Goal: find, among 11 crystals that contain oxygen, a crystal whose band gap is 4.06 eV within 0.20 eV. Calculations use PBE in CP2K, one candidate at a time. Earlier calculations already give the mean nearest-neighbour distance of every candidate, listed below.

| candidate | mean nearest-neighbour distance (Å) |
|---|---|
| ZrHf2GeO8 (R3m) | 2.147 |
| TiSiO4 (I-4) | 1.663 |
| CrP2O6 (P-31m) | 1.776 |
| SrZnSn2O6 (P4/mmm) | 2.205 |
| BaCaTi4Pb2O12 (Amm2) | 1.999 |
| Sr2TiNbO6 (I4/m) | 2.148 |
| SrMgMoPbO6 (I-4) | 2.100 |
| NaLiV2O6 (C2/c) | 1.800 |
| HfSiGePbO8 (P2) | 1.904 |
| Al3NO3 (R-3m) | 1.864 |
| ScPbO3 (cubic perovskite) | 2.246 |

Earlier results for crystals that contain oxygen show that those with a larger mean nearest-neighbour distance mostly have a smaller band gap. This guides the choice among the candidates.

A first calculation on HfSiGePbO8 returns 1.13 eV. Too low. Next is TiSiO4, which has a smaller mean nearest-neighbour distance (1.663 Å), giving 3.91 eV. That matches the target within tolerance, and the search ends with this crystal.